Among 13 crystals that contain aluminium, find one with a longitudinal speed of sound of 7.38 km/s to within 0.10 km/s. Each candidate needs its own PBEsol calculation in the unnamed code. For each candidate we already have the mean atomic mass:

| candidate | mean atomic mass (u) |
|---|---|
| AlP (NiAs type) | 29 |
| AlIn2AsP2 (Cm) | 66 |
| Al4CuMo (I4/mmm) | 45 |
| Al4SbAs3 (Pm-3m) | 57 |
| AlGaInSb3 (Cm) | 96 |
| ScAlIn2O6 (C2/m) | 40 |
| Lu2ScAlO6 (C2/m) | 52 |
| La2ScAlO6 (C2/m) | 45 |
| Al2Co (antifluorite) | 38 |
| Al4PN3 (P3m1) | 23 |
| Al5Co2NiIr2 (P2/m) | 70 |
| Y2ScAlO6 (C2/m) | 35 |
| TiNbAl12W2 (Pmmm) | 52 |

For crystals that contain aluminium, earlier results link mean atomic mass and longitudinal speed of sound. Where the mean atomic mass is higher, the longitudinal speed of sound is mostly lower. That steers the search. First up is Al5Co2NiIr2, with a result of 6.07 km/s. This is below the target. Next comes Lu2ScAlO6, whose mean atomic mass is lower: 52 u. It gives 5.97 km/s. Against the rule of thumb, Lu2ScAlO6 takes us further from the target. The mean atomic mass is clearly not the only factor. We keep going. A lower mean atomic mass should bring the value up. So we try AlP, at 29 u. The result is 7.64 km/s. Drawing a straight line through the last two results suggests a mean atomic mass of about 33 u. Next is Y2ScAlO6, which comes nearest with 35 u. It returns 7.42 km/s. So this crystal is the one sought. We stop here.